Let's find which strain along [0001] under uniaxial stress brings the uniaxial stress of TiSiC2 (P3m1) to -1.897 GPa, within 0.200 GPa. The calculations use PBEsol in VASP. Runs exist for -2, -1, +1 and +2 %. Those are the only settings we can pick from.

At +2 %, the first calculation comes out at 2.580 GPa. The value so far is too high. We know that more stretching needs more tensile stress, so the next setting should lie on the side that corrects this. That points to -1 %, which gives -1.077 GPa. Using a straight line through the two latest runs, we'd expect the target at about -1.7 %. We run the nearest setting, -2 %, and get -2.003 GPa. That meets the target of -1.897 GPa within the tolerance. The search took three runs in total.